## A target volume per atom among crystals that contain indium

Among 13 crystals that contain indium, we search for one with a volume per atom of 21.10 Å³ within 1.00 Å³, calculating each candidate separately with PBE in the unnamed plane-wave code. Each candidate's mean atomic mass is known in advance and is given in the following table.

| candidate | mean atomic mass (u) |
|---|---|
| InSe (P2_13) | 97 |
| Cs3In (I4/mmm) | 128 |
| AlIn3Sb4 (P-4m2) | 107 |
| InSb (rock salt) | 118 |
| Al3InAs4 (P-43m) | 62 |
| In3Sb (I4/mmm) | 117 |
| NaInCd (P-6m2) | 83 |
| In2TeS (P-6m2) | 97 |
| Al3InAs4 (I-42m) | 62 |
| InGe2O2 (P4/mmm) | 58 |
| InAg2 (P1) | 110 |
| GaIn3As4 (P-43m) | 89 |
| GaIn3P2 (P4/mmm) | 79 |

The next candidate was chosen using a trend from earlier results for crystals that contain indium: a higher mean atomic mass mostly goes with a larger volume per atom.

GaIn3As4 is calculated first, with a result of 28.06 Å³.

Because this is too high, we move to a lower mean atomic mass and calculate GaIn3P2, whose mean atomic mass is 79 u. This gives 26.10 Å³.

Since the value is too high, the next candidate is Al3InAs4 (P-43m), with a lower mean atomic mass of 62 u. Its result is 24.84 Å³.

Too high, so a crystal with a lower mean atomic mass is tried: InGe2O2, at 58 u, which gives 21.07 Å³.

This crystal is therefore the one the search was looking for.